The question for GaIn3Te2Se2 (C2) is at which share of In replaced by Al its lattice parameter c reaches 6.632 Å, within 0.010 Å. We answer it with PBEsol calculations in VASP 6.6.1. We cannot choose the setting freely, because runs are possible only at 0, 33.3, 66.7 and 100 %.

A first calculation at 33.3 % yields 6.609 Å. The result is too low, but from one point we cannot yet see the direction. A second run at 0 % gives 6.674 Å. At this point the target of 6.632 Å is bracketed by the neighbouring settings 0 % and 33.3 %, yet both results still miss the tolerance. The closest result belongs to 33.3 %, namely 6.609 Å. If we join the two results by a straight line, it crosses the target at about 22 %.